Sought: which of 8 crystals with the zinc-blende structure has a band gap of 3.41 eV, within 0.07 eV. The band gap is calculated with AM05+SOC in Elk, one candidate at a time. The geometries used here come from an earlier relaxation with PBEsol. For guidance, the already known mean atomic mass of every candidate is tabulated below.

```
candidate  mean atomic mass (u)
CdS                        72.2
MgTe                       76.0
CdTe                      120.0
MgS                        28.2
ZnTe                       96.5
HgTe                      164.1
ZnS                        48.7
PbS                       119.6
```

Earlier results for crystals with the zinc-blende structure show that those with a higher mean atomic mass mostly have a smaller band gap. This was used to guide the choice. A first calculation, for PbS, gives 0.71 eV. The value lies below the target. A lower mean atomic mass is therefore sought, and MgS, at 28.2 u, gives 3.45 eV. The search is complete after two runs: MgS gives 3.45 eV.